Data on Al5As4P (Imm2): share of As replaced by Sb and the resulting bulk modulus

At which share of As replaced by Sb does the bulk modulus of Al5As4P (Imm2) come to 59.4 GPa, within 0.8 GPa? Calculations with PET-OMat-S in UPET 0.3.1 are used to answer this. Calculations are available only at the following settings: 25, 50, 75 and 100 %.

The first run, at 75 %, gives 57.1 GPa. This is too low, and one run does not show which way to move, so a second run is made at 100 %. It gives 53.1 GPa. The last two runs, joined by a straight line, point to about 61 %. The nearest setting that can be used is 50 %, giving 61.1 GPa. The target of 59.4 GPa is bracketed by the neighbouring settings 50 % and 75 %, but neither result lies within the tolerance. The closest is 50 %, which gives 61.1 GPa. A linear interpolation between the two results suggests that the target would be reached at around 61 %. No setting is therefore selected.